The question here is what strain along [0001] under uniaxial stress brings the mean nearest-neighbour distance of Si9Ge5 (R3m) to 2.379 Å, within 0.001 Å. Runs with LDA in SIESTA 5.4.2 are used to find it. Calculations exist at -1.5, -0.75, 0, +0.75 and +1.5 %. Settings in between were not run.

A first run is made at 0 %. It gives 2.368 Å. So far the value is too low. It is known that stretching a crystal usually moves its atoms apart. This points to +1.5 % as the next setting, and the run there gives 2.379 Å. This meets the target of 2.379 Å within the tolerance. The search took two runs in total.